### Finding a crystal with a wanted cohesive energy among crystals that contain phosphorus

The aim is to find, among 10 crystals that contain phosphorus, one with a cohesive energy of 3.93 eV/atom (tolerance 0.09 eV/atom). Each candidate is calculated in turn with PBEsol in VASP. The geometries come from an earlier r2SCAN relaxation. The mean atomic mass is already known for all candidates:

| candidate | mean atomic mass (u) |
|---|---|
| InP (zinc blende) | 73 |
| MgP2O6 (C2/m) | 20 |
| BP (wurtzite) | 21 |
| Cs2Ca2AsP (P4mm) | 75 |
| B4AsP3 (Cm) | 26 |
| BP (zinc blende) | 21 |
| Al2In2As3P (Amm2) | 67 |
| AlP (zinc blende) | 29 |
| AlInAsP (P3m1) | 62 |
| BeAl2SiP4 (I-42m) | 27 |

For crystals that contain phosphorus, earlier results mostly pair a higher mean atomic mass with a lower cohesive energy, and this guides the search.

For InP, the first candidate, the result is 3.53 eV/atom.

Too low. Next is AlInAsP, with the lower mean atomic mass of 62 u, giving 3.77 eV/atom.

Below the target, hence BeAl2SiP4 next, whose mean atomic mass of 27 u is lower. Result: 4.47 eV/atom.

Above the target, hence AlP next, whose mean atomic mass of 29 u is higher. Result: 4.44 eV/atom.

The search ends without a match. The results so far and the search rule put the wanted mean atomic mass between 29 u and 62 u, and no untried candidate falls in that range. The closest result was that of AlInAsP, at 3.77 eV/atom.